# Setting the minimum direct gap of BN (P-6m2) through the pressure

At which pressure does the minimum direct gap of BN (P-6m2) reach 4.30 eV, within 0.02 eV? LDA calculations in CP2K answer this. Calculations are available only at the following settings: 0, 2, 4 and 8 GPa.

A first run is made at 0 GPa. It gives 4.33 eV. A value that is too high at an extreme setting leaves one direction open. The search moves to 2 GPa, which gives 4.24 eV. The search ends without a setting that meets the target. The settings 0 GPa and 2 GPa are adjacent, and their results enclose 4.30 eV, yet both lie outside the tolerance. Of the two, 0 GPa comes closest with 4.33 eV. Interpolating linearly gives about 0.7 GPa.